The question is at which biaxial strain in the (001) plane the density of Ga2O3 (C2/m) reaches 5.45 g/cm³, within 0.02 g/cm³. Calculations with MACE-MPA-0+D3(BJ) in MACE answer it. Runs are available only at 0, +1.5, +3 and +4.5 %.

The search starts at +1.5 %. The result is 5.68 g/cm³.
So far the result is too high. Because stretching a crystal usually lowers its density, the search moved to +3 %. That run gave 5.56 g/cm³.
The last two runs, joined by a straight line, point to about +4.4 %. The next run is at +4.5 %, the nearest setting. It gives 5.44 g/cm³.
This is within the tolerance of the target, so the search stops.